### Matching a set change in volume per atom within a group of point defects in crystals that contain sulfur

A change in volume per atom of -0.876 %, within 0.200 %, is sought among 13 point defects in crystals that contain sulfur. Candidates are calculated one after another with PBE+D3(BJ) in GPAW. Earlier calculations provide the distance to the site's neighbours of all candidates. They are collected in the table below.

```
candidate,crystal structure,defect,mean distance to neighbours (Å)
GeSeS,P3m1,"P-doped, cell of 27 atoms",2.4485
SnS2,CdI2 type,"Al-doped, −1.2% biaxial strain in the (0001) plane, cell of 27 atoms",2.4504
Mo2SeS3,Pmm2,"Te-doped, cell of 24 atoms",2.6825
MoSnS4,P-6m2,6.25% Cl,2.7862
ZrSnSeS3,P3m1,"Bi-doped, cell of 24 atoms",2.7116
ZrWSe2S2,P3m1,25% Cl,2.6109
Ga3InTe2S2,P3m1,"As-doped, cell of 32 atoms",2.4468
TaMoS4,P-6m2,"6.25% As, −1.2% biaxial strain in the (0001) plane",2.6545
GaInSeS,R3m,"Mg-doped, cell of 28 atoms",2.5538
W4Se5S3,P3m1,"Ta-doped, cell of 36 atoms",2.5554
WSnSe2S2,P3m1,"Mo-doped, cell of 24 atoms",2.5227
ZrSnSe3S,P3m1,"P-doped, cell of 24 atoms",2.5738
VBiS4,P-6m2,"Pb-doped, cell of 24 atoms",2.6882
```

The search was guided by earlier results for point defects in crystals that contain sulfur. In these, the change in volume per atom is mostly larger where the distance to the site's neighbours is larger.

The first candidate is TaMoS4 with 6.25% As. Its change in volume per atom is 1.013 %.

This is too high. A crystal with a smaller distance to the site's neighbours is next. This is Mg-doped GaInSeS, with a distance to the site's neighbours of 2.5538 Å. It gives -0.994 %.

This crystal is the one sought. The search needed two runs in total.